# A screen of crystals that contain carbon by band gap

The question here is which of 12 crystals that contain carbon reaches a band gap of 2.744 eV, give or take 0.100 eV. We calculated the band gap one candidate at a time, using PBE0 in VASP. The structures we used were relaxed beforehand with a different method, PBEsol.

We already have the mean atomic mass for all candidates. It is given in the following table.

| candidate | structure | mean atomic mass (u) |
|---|---|---|
| SnC | zinc blende | 65 |
| Sc2CS | P3m1 | 33 |
| SiC | P3m1 | 20 |
| Si8GeSnC10 | Pm | 27 |
| HfSi3C4 | P-4m2 | 39 |
| NaSeCN | R3m | 32 |
| SnC | wurtzite | 65 |
| SrC2S2N2 | C2/c | 29 |
| NbInC2 | P6_3mc | 58 |
| SiC | zinc blende | 20 |
| Si3C5 | P-43m | 18 |
| Li2CN2 | I4/mmm | 11 |

For crystals that contain carbon, a higher mean atomic mass usually goes along with a smaller band gap, based on earlier results. This helped us choose the next candidate. For SrC2S2N2, our first candidate, we get a band gap of 5.652 eV. The value is above the target, so we picked SnC (zinc blende), which has a higher mean atomic mass (65 u). Its result is 2.299 eV. A straight line through the last two results puts the target at a mean atomic mass of about 60 u. Of the candidates left, NbInC2 comes nearest (58 u), and it gives 1.701 eV. This goes against the rule of thumb: NbInC2 takes us further from the target. Clearly the mean atomic mass does not decide everything, so we continued. To raise the value, HfSi3C4 (mean atomic mass 39 u, so lower) is tried: 2.127 eV. Since this is too low, the next candidate should have a lower mean atomic mass. We chose NaSeCN (32 u) and got 4.894 eV. From a straight line through the last two results, the target lies at a mean atomic mass of about 37 u. The nearest candidate left is Sc2CS, with 33 u, giving 2.790 eV. This matches 2.744 eV within the tolerance, so the search is over.